This search looks for the biaxial strain in the (001) plane that brings the in-plane stress of ScTaH2 (Pmmm) to 3.01 GPa within 0.30 GPa, using VASP with PBEsol. Calculations are possible at -1.5, -0.75, +0.75 and +1.5 %, and at no other settings.

At +0.75 %, the first calculation comes out at 1.58 GPa.

The result so far is too low. Since more stretching needs more tensile stress, the next run moves to +1.5 %, which gives 2.99 GPa. This meets the target within the tolerance. The search took two runs in total.